Sought is the one among 12 films that contain chlorine whose ionisation energy equals 7.81 eV within 0.09 eV. Each candidate is calculated in turn with PBE using GPAW. Earlier calculations give the following values of band gap for the candidates.

```
candidate       crystal structure                     film  band gap (eV)
CaHCl(11-20)             P6_3/mmc                    3.8 Å           3.09
Rb2TeCl6(111)               Fm-3m                   18.3 Å           2.68
Y2Cl3(010)                   C2/m                    7.7 Å           0.21
CdSbS2Cl(001)                Pnma                    6.4 Å           1.19
AgCl(001)               rock salt                   11.2 Å           1.11
SrClF(100)                 P4/nmm                    4.2 Å           5.63
K2PdCl6(111)                Fm-3m                   23.0 Å           1.21
KNaCl2(11-20)                R-3m                   10.6 Å           4.30
Rb2K3Cl5(110)                   –  11 Å, Rb at the surface           4.25
NaCuCl2(11-20)               P3m1                    6.1 Å           1.99
CsMgCl3(11-20)                  –   7 Å, Cl at the surface           4.75
Tl3ICl2(11-20)              P-6m2                    6.9 Å           2.43
```

Since earlier results for films that contain chlorine show a higher ionisation energy mostly where the band gap is larger, the candidates are chosen with this in mind. Starting with CdSbS2Cl(001), the calculation gives 5.58 eV. This is too low, so a crystal with a larger band gap comes next: KNaCl2(11-20), whose band gap is 4.30 eV. It gives 5.94 eV. With the value below the target, SrClF(100) is tried next for its larger band gap of 5.63 eV. The result is 7.75 eV. With this crystal found, the search is complete after three runs.